Searching crystals that contain oxygen for a crystal with the band gap I need

Here 13 crystals that contain oxygen are screened for a band gap of 4.580 eV, with a tolerance of 0.300 eV, by calculating one candidate after the other with MS-PBEl in VASP.

Each candidate comes with a known mean atomic mass, listed here.

```
candidate,structure,mean atomic mass (u)
MgO2,Pa-3,19
Al2O3,R-3c,20
Sr2LiAuO4,P4/mmm,55
ScZnGaO4,R3m,35
CoNiO2,R-3m,37
Li3AlGa2O6,P-31m,24
Ba2WMoO6,Fm-3m,65
NbO2,P4_2/mnm,42
AlAgO2,P6_3/mmc,42
CaGaAsO,P6_3mc,50
BeO,zinc blende,13
MoO2,P4_2/mnm,43
NaSr2AuO4,P4/mmm,57
```

Earlier results for crystals that contain oxygen show that those with a higher mean atomic mass mostly have a smaller band gap, which helps guide the choice of the next candidate. First up is NaSr2AuO4, with a result of 1.865 eV. Being too low, this calls for a candidate with a mean atomic mass that is lower. AlAgO2, at 42 u, gives 1.585 eV. For AlAgO2 the value went the wrong way despite the rule of thumb, which shows that the mean atomic mass alone does not decide the outcome. Even so, the search goes on. Being too low, this calls for a candidate with a mean atomic mass that is lower. Li3AlGa2O6, at 24 u, gives 4.766 eV. This is the crystal we were looking for, so the search stops here.